The aim was to find, among 9 crystals with the rock-salt structure that contain oxygen, one whose density is 3.34 g/cm³ to within 0.10 g/cm³, calculating candidates one after another with PBE+D3(BJ) in the unnamed plane-wave code. The candidates and their known mean atomic mass are as follows.

```
candidate  mean atomic mass (u)
FeO                          36
BaO                          77
MnO                          35
SrO                          52
NiO                          37
CoO                          37
MgO                          20
CaO                          28
EuO                          84
```

In earlier results for crystals with the rock-salt structure that contain oxygen, the density was mostly higher where the mean atomic mass was higher. The search uses this as a guide.

Starting with SrO, we obtain 5.04 g/cm³.

The result exceeds the target, so the next choice was CaO, with its lower mean atomic mass of 28 u. It gives 3.40 g/cm³.

This is within the tolerance, so the crystal sought has been found after two runs.